I want to find the share of Mg replaced by Cd at which the density of MgZnO2 (R-3m) reaches 6.304 g/cm³, within 0.100 g/cm³, using SevenNet-l3i5 calculations in SevenNet 0.13.0. My runs have to be done at one of 0, 25, 50, 75 and 100 %.

First setting tried: 75 %. Result: 6.799 g/cm³.

Too high. With a single point I cannot tell the direction, so I tried 25 % as well and got 5.692 g/cm³.

By a straight line through the last two results, the target lies at about 53 %. I ran the nearest setting, 50 %, and got 6.258 g/cm³.

This is within tolerance, so the search ends after three runs.